For GaAs (zinc blende), we look for the strain along [111] under uniaxial stress that brings the mean nearest-neighbour distance to 2.453 Å, allowing a tolerance of 0.001 Å. Each run is a PBEsol calculation in VASP. For this question, results are available only for 0, +1.2, +2.4 and +3.6 %.

A first run at 0 % gives a value of 2.451 Å. The result is too low. Physics helps with the next choice here: stretching a crystal usually moves its atoms apart. Following this, we move to +1.2 %, which gives 2.454 Å. Since this falls within the tolerance, the search ends after two runs.